The question here is at which thickness of a film with (001) faces the work function of ZrC (rock salt) reaches 3.43 eV, within 0.05 eV. I answer it with calculations using LDA in Quantum ESPRESSO 7.5. Structural relaxation was done beforehand with PBE. The setup allows runs at 4.7, 7.1, 9.4 and 11.8 Å, with no settings in between or beyond these.

I start at 9.4 Å, which gives 4.27 eV.

The value is too high, but one point does not show the direction. I try 4.7 Å next, which gives 3.46 eV. This meets the target of 3.43 eV within the tolerance, which ends the search.